Here the goal is a mean nearest-neighbour distance of 1.9588 Å for YAlO3 (R-3c), within 0.0030 Å, and the setting to vary is biaxial strain in the (0001) plane. All runs use PET-OMat-S in UPET. As for the grid, it covers -1.5, 0, +1.5 and +3 % and nothing in between, since no other settings could be run.

I began at +1.5 % and got 1.9941 Å. So far the result is too high, and stretching a crystal usually moves its atoms apart. That points to -1.5 %, and running it gave 1.9570 Å. That matches 1.9588 Å within tolerance, so the search is done.